The minimum direct gap of SnSeS (P3m1) is to be brought to 0.989 eV, within 0.030 eV, by adjusting the number of layers. Each setting is calculated with PBEsol using GPAW. The structures used had previously been relaxed with PBE+D3(BJ). Calculations are available only at the following settings: 1, 2, 3 and 4 layers.

A first calculation at 4 layers gives 0.820 eV.

The first run was made at a setting at one end of the range, and its value was too low, so only settings on one side remain. The next run therefore uses 3 layers, which gives 0.985 eV.

That is close enough to 0.989 eV, and no further runs are made. In total two runs were needed.